The task is set for AlGaIn2O6 (R3). At which biaxial strain in the (0001) plane does its minimum direct gap come to 2.22 eV, within 0.01 eV? Calculations with PBE in Quantum ESPRESSO are used to answer this. The runs are limited to -3, -2, -1 and 0 %.

First, 0 % is tried. It gives 1.99 eV. Too low a value was returned by the first run. That run had been made at an extreme setting. For this reason the remaining candidates all lie on one side, and -2 % is taken next. The result is 2.16 eV.

A straight line through the last two runs reaches the target at about -2.7 %. The nearest available setting is -3 %. It gives 2.22 eV. This lies within the tolerance of the target. The search is finished after three runs.